Among 12 molybdenum vacancies in crystals that contain nitrogen, we looked for one with a defect formation energy of 1.2 eV, within 0.1 eV. The defect formation energy was calculated with MACE-MPA-0 in MACE, candidate by candidate. The table shows the maximum shift of a host atom of the candidates, as found in earlier calculations.

```
candidate	crystal structure	defect	max. shift of a host atom (Å)
AlW3Mo2N6	Cm	Mo vacancy (site 2 of 2), cell of 35 atoms	0.14
Mo2N	P6_3/mmc	Mo vacancy, cell of 23 atoms	0.19
CrMo2N3	P-6m2	Mo vacancy, cell of 23 atoms	0.18
Ti2Mo2CN	I-4m2	Mo vacancy, cell of 29 atoms	0.17
MoN	P6_3mc	Mo vacancy (site 1 of 2), cell of 31 atoms	0.14
W2MoN3	P-6m2	Mo vacancy, +2% biaxial strain in the (0001) plane, cell of 23 atoms	0.14
TiMo3N4	P-6m2	Mo vacancy (site 1 of 2), +1.5% biaxial strain in the (0001) plane, cell of 31 atoms	0.17
WMo3N4	P-6m2	Mo vacancy (site 2 of 2), cell of 31 atoms	0.09
HfMoCN	P-6	Mo vacancy (3-fold site), cell of 35 atoms	0.41
TaWMoN3	Pmn2_1	Mo vacancy, cell of 23 atoms	0.13
TaMoN2	P-3m1	Mo vacancy, cell of 35 atoms	0.32
WMoN2	P3m1	Mo vacancy (site 1 of 2), −2% biaxial strain in the (0001) plane, cell of 31 atoms	0.15
```

We relied on a trend seen in molybdenum vacancies in crystals that contain nitrogen. Where the maximum shift of a host atom was larger, the defect formation energy was mostly higher too. The next candidate was picked on that basis.

A first calculation on the Mo vacancy in W2MoN3 gave a defect formation energy of 0.3 eV.

This was too low. We picked the Mo vacancy in Mo2N, with a larger maximum shift of a host atom of 0.19 Å. The result was 2.2 eV.

The result was above the target. We chose the Mo vacancy in WMoN2, whose maximum shift of a host atom was smaller at 0.15 Å. It gave 0.8 eV.

Below the target. A crystal with a larger maximum shift of a host atom was needed. We took the Mo vacancy in CrMo2N3 (0.18 Å), which gave 0.9 eV.

The search ended without a match. The results so far and the search rule put the wanted maximum shift of a host atom between 0.18 Å and 0.19 Å. No untried candidate lay in that range. The closest result was that of the Mo vacancy in CrMo2N3, at 0.9 eV.